One candidate at a time, the minimum optical phonon frequency of 13 crystals that contain indium is calculated with PBEsol in VASP 6.6.1 until one comes to 129.1 cm⁻¹, within 4.0 cm⁻¹. From earlier calculations, the bulk modulus values are as follows.

```json
[
  {"candidate": "In2CuAg (P-3m1)", "bulk modulus (GPa)": 76.5},
  {"candidate": "Ga4InP5 (Cm)", "bulk modulus (GPa)": 80.5},
  {"candidate": "GaInN2 (R-3m)", "bulk modulus (GPa)": 199.6},
  {"candidate": "GaIn3SbP3 (Pm)", "bulk modulus (GPa)": 60.6},
  {"candidate": "InAu2 (I4/mcm)", "bulk modulus (GPa)": 106.2},
  {"candidate": "AlIn3Sb4 (P-43m)", "bulk modulus (GPa)": 44.4},
  {"candidate": "KGaIn2 (F-43m)", "bulk modulus (GPa)": 30.2},
  {"candidate": "InAg2Au (P4/mmm)", "bulk modulus (GPa)": 115.1},
  {"candidate": "In4SbP3 (R3m)", "bulk modulus (GPa)": 57.9},
  {"candidate": "InN (wurtzite)", "bulk modulus (GPa)": 135.1},
  {"candidate": "Al2InSb3 (Imm2)", "bulk modulus (GPa)": 50.0},
  {"candidate": "V2In (I4/mmm)", "bulk modulus (GPa)": 147.4},
  {"candidate": "InTlSe2 (I4/mcm)", "bulk modulus (GPa)": 30.1}
]
```

For crystals that contain indium, previous results link a higher bulk modulus to a higher minimum optical phonon frequency in most cases, which informs the next choice.

1. The first candidate is In2CuAg, with a calculated minimum optical phonon frequency of 102.3 cm⁻¹.
2. The value is below the target, so InAu2 comes next. Its bulk modulus, 106.2 GPa, is higher, and its result is 33.6 cm⁻¹.
3. Contrary to the rule of thumb, InAu2 is further from the target than the previous candidate. The bulk modulus is not the only factor. Since the value is below the target, a candidate with a higher bulk modulus follows: GaInN2, at 199.6 GPa. Result: 127.1 cm⁻¹.

It matches the target of 129.1 cm⁻¹. Search complete after three runs.